**Matching a target band gap within crystals that contain lanthanum**

Goal: among 9 crystals that contain lanthanum, find one whose band gap is 1.11 eV, allowing 0.10 eV either way. We run PBE in VASP 6.6.1 for one candidate at a time.

We start from the mean nearest-neighbour distance of the candidates, which earlier calculations have already provided.

```
candidate    structure  mean nearest-neighbour distance (Å)
La2LuY3O9           Cm                                 2.29
LaMg3            Fm-3m                                 3.25
La2CdS4         spinel                                 2.71
La2Ga5In5Co      I-4m2                                 2.78
NaLaZr2O6         Cmmm                                 2.19
NaSrLaTeO6       F-43m                                 2.14
LaSc2AlN4         P2/m                                 2.20
La2Au3Sb          Pmm2                                 2.93
LaGaSe3            R3c                                 2.48
```

For crystals that contain lanthanum, earlier results suggest that the mean nearest-neighbour distance and the band gap tend to move in opposite directions: a larger mean nearest-neighbour distance mostly means a smaller band gap. That guides which candidate to try.

1. We start with NaSrLaTeO6, which gives 3.01 eV.
2. That is too high. The next candidate, La2CdS4, has a larger mean nearest-neighbour distance (2.71 Å) and gives 1.14 eV.

This crystal meets the target of 1.11 eV within the tolerance, and the search ends.